The density of Al2SbP (R3m) as a function of biaxial strain in the (0001) plane

I looked for the biaxial strain in the (0001) plane at which Al2SbP (R3m) has a density of 3.52 g/cm³, allowing 0.01 g/cm³ either way, and used LDA in GPAW 26.7.0 for every run. Runs can be done at -1.2, 0, +1.2 and +2.4 % and at no other setting.

The first run, at 0 %, gave 3.58 g/cm³. The value so far is too high. Since stretching a crystal usually lowers its density, I moved to +2.4 %, which gave 3.46 g/cm³. A linear estimate from the last two runs points to about +1.2 %. I used +1.2 %, the closest available setting, and it gave 3.52 g/cm³. Since this lies within the tolerance, no further runs were needed. The search took three runs in total.